At what biaxial strain in the (10-10) plane does the mean nearest-neighbour distance of Co4NiSi10 (R-3m) come to 2.293 Å within 0.001 Å? I determined this with r2SCAN calculations in the unnamed code. The available runs cover 0, +0.8, +1.6 and +2.4 % and nothing in between.

My first calculation is at 0 %. It gives 2.286 Å.

With the value too low, I used what is known from physics: stretching a crystal usually moves its atoms apart. That pointed me to +1.6 %, and the run gave 2.299 Å.

A linear estimate gives about +0.86 %. The nearest available setting is +0.8 %, and there the value is 2.293 Å.

This lies close enough to the target of 2.293 Å, and I stopped after three runs.